**Screening crystals of space group I-42d for a given density**

Which of these 11 crystals of space group I-42d has a density of 5.4 g/cm³, within 0.1 g/cm³? We calculate the density with CHGNet 0.3.0 in the chgnet package, one candidate at a time. The mean atomic mass of all candidates is known beforehand and is given in the table.

```
candidate  mean atomic mass (u)
AlCuS2                     38.7
TlCuSe2                   106.5
InAgS2                     71.7
CdGeP2                     61.7
AlCuSe2                    62.1
ZnBeO2                     26.6
AlCuTe2                    86.4
InCuTe2                   108.4
GaCuS2                     49.3
ZnGeAs2                    72.0
BeSiAs2                    46.7
```

For crystals of space group I-42d, earlier results give a useful rule: the mean atomic mass and the density mostly rise together, so a higher mean atomic mass points to a higher density. We let this guide the search. We begin with CdGeP2, which gives 4.4 g/cm³. The result is below the target, so the next candidate should have a higher mean atomic mass. We take AlCuTe2, whose mean atomic mass is 86.4 u, and get 5.1 g/cm³. A straight line through the last two results puts the target at a mean atomic mass of about 97.0 u. Of the candidates left, TlCuSe2 comes nearest, with 106.5 u, and it gives 6.7 g/cm³. After three runs, the search ends without a match. The results so far, together with the rule that guided the search, place the wanted crystal at a mean atomic mass between 86.4 u and 106.5 u, but none of the untried candidates falls in that range. The closest result was that of AlCuTe2, at 5.1 g/cm³.